This search looks among 11 crystals that contain arsenic for one whose maximum zone-centre phonon frequency without LO shift equals 234.75 cm⁻¹, within 10.00 cm⁻¹. Candidates are calculated one after the other with PBEsol in the unnamed code.

Before the search begins, the bulk modulus of each candidate is taken from earlier calculations and listed in the table that follows.

| candidate | structure | bulk modulus (GPa) |
|---|---|---|
| AgGeAs | P4_2/mmc | 68.30 |
| Al4SbAs2P | P3m1 | 68.91 |
| Ba2Mn2As2O | P6_3/mmc | 54.76 |
| Ga2In2Sb3As | Cm | 49.71 |
| CuGe2As3 | Cc | 71.82 |
| Ga7Sb3As4 | R3m | 59.49 |
| Al4CdAs4Te | R3m | 64.40 |
| Li5HfAs2N | P4/mmm | 68.24 |
| GaInAsN | Pmc2_1 | 95.65 |
| CaMgZn4As4 | P2/m | 65.87 |
| In5Sb3As2 | Imm2 | 47.03 |

Previous results for crystals that contain arsenic point to a common trend, in which candidates with a higher bulk modulus mostly have a higher maximum zone-centre phonon frequency without LO shift. This trend is used to pick the next candidate. The first calculation is for GaInAsN. Its maximum zone-centre phonon frequency without LO shift comes out as 571.05 cm⁻¹. The result is above the target. The search therefore moves to a crystal with a lower bulk modulus, Al4CdAs4Te (64.40 GPa), which gives 363.19 cm⁻¹. To bring the value down, the next candidate should have a lower bulk modulus. The choice is Ba2Mn2As2O, at 54.76 GPa, which gives 393.96 cm⁻¹. The result for Ba2Mn2As2O moved away from the target, against the rule of thumb, so the bulk modulus is not all that decides the outcome. The search continues. Since the value is too high, a candidate with a lower bulk modulus is chosen next. This is In5Sb3As2, whose bulk modulus is 47.03 GPa, and its result is 210.51 cm⁻¹. The last two results, joined by a straight line, meet the target at a bulk modulus of about 48.05 GPa. Of the remaining crystals, Ga2In2Sb3As (49.71 GPa) is closest. It gives 228.97 cm⁻¹. This value matches 234.75 cm⁻¹ within the tolerance, so this crystal is the one that was looked for.